At which biaxial strain in the (001) plane does BaTiGe (P4/nmm) reach an in-plane stress of 1.206 GPa, within 0.100 GPa? Runs with r2SCAN in VASP answer this. Runs are possible only at -1.6, -0.8, +0.8 and +1.6 %.

First run at +0.8 % gives 0.615 GPa. As more stretching needs more tensile stress, a value that is too low calls for a step toward +1.6 %. That run gives 1.215 GPa. This is within tolerance of the target, so the search ends.